This page follows a search among 13 crystals with the cubic perovskite structure for a minimum direct gap of 1.7 eV, within 0.2 eV. Each candidate gets its own PBEsol calculation in Elk 10.4.9. We relax the crystal structures with r2SCAN before these calculations. The known mean atomic mass of every candidate appears in the following table.

```
candidate  mean atomic mass (u)
LiCdCl3                      45
CaHfO3                       53
PbTiO3                       61
CsBaH3                       55
RbZnF3                       42
CsCaH3                       35
SrSiO3                       33
CsSnI3                      126
NaNbO3                       33
CaSnO3                       41
BaTiO3                       47
RbCaF3                       37
RbMgF3                       33
```

Earlier results for crystals with the cubic perovskite structure suggest a rule of thumb. If the mean atomic mass is higher, the minimum direct gap is mostly smaller, and this steers the search.

Our first calculation, for NaNbO3, yields 2.4 eV.

The result is too high. Next comes RbZnF3, whose mean atomic mass is higher at 42 u, and it yields 5.1 eV.

RbZnF3 moves the result away from the target, which shows the limits of the mean atomic mass as a guide. Since the value is too high, we try PbTiO3, which has a higher mean atomic mass (61 u). It gives 1.6 eV.

This crystal matches the target of 1.7 eV, and the search ends.